Which of 16 crystals of four elements has a band gap of 3.0 eV, within 0.2 eV? The band gap was calculated for one candidate at a time with LAK in VASP. The mean nearest-neighbour distance of each candidate is known from earlier calculations and is listed in the table below.

```
candidate    structure  mean nearest-neighbour distance (Å)
Ba2YTaO6         Fm-3m                               2.2354
Cd4SiSnO8         P2/m                               2.0478
Li2La2Si2Ge     Cmc2_1                               2.7479
Ti2TaPd3Ge3       Amm2                               2.5821
Sr2HfPbO6        Fm-3m                               2.2436
Li4AlGaRh2       P-4m2                               2.5861
AlInSbP           P3m1                               2.5193
W2Mo2Si7Ge        P4mm                               2.5979
Li2HClO           Pnma                               1.6327
GaIn4BN6            P3                               1.8917
TiTaNbN3          Imm2                               2.1495
TaNbCN          P4/mmm                               2.2406
AlInAsP           P3m1                               2.5044
Ba3In2O5F2      I4/mmm                               2.3693
ZrTaV2Ge2         P4mm                               2.6440
AlIn3B2N6           Cm                               1.7479
```

Within crystals of four elements, the mean nearest-neighbour distance and the band gap have mostly moved in opposite directions in earlier results, those with a larger mean nearest-neighbour distance having a smaller band gap. The next candidate is chosen accordingly. A first calculation on Ba2YTaO6 yields 4.1 eV. As the result exceeds the target, the search moves to a larger mean nearest-neighbour distance. The next candidate, AlInAsP (2.5044 Å), yields 1.5 eV. Linear estimate from the last two points: target at a mean nearest-neighbour distance of about 2.3492 Å. Closest remaining candidate: Ba3In2O5F2, at 2.3693 Å. Result: 2.5 eV. Linear estimate from the last two results: a mean nearest-neighbour distance of about 2.3018 Å. The closest remaining candidate is Sr2HfPbO6, at 2.2436 Å. It gives 3.0 eV. The result falls within the tolerance, so this crystal is the one that was looked for, and the search ends after four runs.